Setting the lattice parameter b of BaSrHf2O6 (Cmcm) through the share of Hf replaced by Zr

The task is set for BaSrHf2O6 (Cmcm). At which share of Hf replaced by Zr does its lattice parameter b come to 8.408 Å, within 0.004 Å? Calculations with MACE-MPA-0+D3(BJ) in MACE are used to answer this. Runs are possible only at 0, 25, 50, 75 and 100 %.

The first run is made at 50 %. It gives 8.365 Å.

This is too low. From one run, the direction is not known. So a second run is made at 75 %. It gives 8.385 Å.

The step went the right way. It fell short, so 100 % is taken next. It gives 8.407 Å.

The result is close enough to 8.408 Å, and the search is complete.